### Matching a wanted volume per atom within crystals that contain germanium: a computational search

We search 12 crystals that contain germanium for one with a volume per atom of 24.8 Å³ (to within 0.6 Å³), calculating candidates one by one with SevenNet-0 in SevenNet. The candidates and their known mean atomic mass are as follows.

<table>
<tr><th>candidate</th><th>mean atomic mass (u)</th></tr>
<tr><td>Zr2Si3Ge (C2)</td><td>56.56</td></tr>
<tr><td>Hf3Co3SiGe2 (P-6)</td><td>98.40</td></tr>
<tr><td>Si2GeSnO8 (Immm)</td><td>31.29</td></tr>
<tr><td>Cs2GeF6 (Fm-3m)</td><td>50.27</td></tr>
<tr><td>CsKGeH6O6 (R3)</td><td>23.11</td></tr>
<tr><td>SiGe5Sn3C9 (P31m)</td><td>47.53</td></tr>
<tr><td>YbNi2Ge2 (I4/mmm)</td><td>87.14</td></tr>
<tr><td>Si6Ge4SnC (Cm)</td><td>49.15</td></tr>
<tr><td>Ge3N4 (Fd-3m)</td><td>39.13</td></tr>
<tr><td>Si2Ge (C2/m)</td><td>42.93</td></tr>
<tr><td>Cd2SiGeAs4 (I-4)</td><td>78.15</td></tr>
<tr><td>Si2GeSn (R3m)</td><td>61.88</td></tr>
</table>

For crystals that contain germanium, earlier results suggest that the volume per atom is mostly larger where the mean atomic mass is higher, and the search follows this trend.

1. Our first calculation, for Si6Ge4SnC, yields 20.2 Å³.
2. The result is below the target. Next is Si2GeSn, with a higher mean atomic mass of 61.88 u, giving 24.4 Å³.

That matches the target of 24.8 Å³, so this is the crystal sought.